# Search over strain along [11-20] under uniaxial stress for the wanted volume per atom of BaSi2 (CdI2 type)

The question for BaSi2 (CdI2 type) is at which strain along [11-20] under uniaxial stress its volume per atom reaches 24.56 Å³, within 0.01 Å³. We are answering it with PBEsol calculations in GPAW. The available settings are -1.6, -0.8, 0, +0.8 and +1.6 %, and nothing in between can be run.

Starting from 0 %, we get 24.63 Å³. So far the result is too high. Since stretching a crystal usually gives it more volume, we moved to -1.6 % next, and that gave 24.49 Å³. Following a straight line through the last two runs, the target should be near -0.80 %. At -0.8 %, the nearest setting available, we get 24.55 Å³. This is close enough to the target of 24.56 Å³, and we stop after three runs.